The question was which of 10 crystals that contain barium has a transverse speed of sound of 1.598 km/s, to within 0.030 km/s. I calculated the transverse speed of sound for one candidate at a time with PET-OMAD-S in UPET 0.3.1.

For guidance, the table below gives the known mean atomic mass of each candidate.

```
candidate	structure	mean atomic mass (u)
BaZn	R-3m	101
BaW2O6	P-31m	67
BaSi2	P6/mmm	64
BaMg2BiAs	C2/m	94
BaZnGaPt	R3m	117
BaSrWMoO8	I-4	53
BaWMoPbO8	I-4	63
Ba2HfTiO6	Fm-3m	60
Ba5Ge3H	I4/mcm	101
BaIF	P4/nmm	94
```

Within crystals that contain barium, earlier results point to a lower transverse speed of sound for those with a higher mean atomic mass in most cases, so I used that as a guide.

First up was BaSi2, at 1.936 km/s. Too high, so I moved to a crystal with a higher mean atomic mass, namely BaW2O6 (67 u), which gave 1.746 km/s. That is too high, so the next candidate had a higher mean atomic mass: BaMg2BiAs, at 94 u. It gave 2.253 km/s. The result for BaMg2BiAs moved away from the target, against the rule of thumb, so the mean atomic mass is clearly not all that counts. Since the result is above the target, I picked BaZnGaPt, whose mean atomic mass is higher, at 117 u. It came out at 1.582 km/s. This crystal fits the target, so no further candidates needed checking.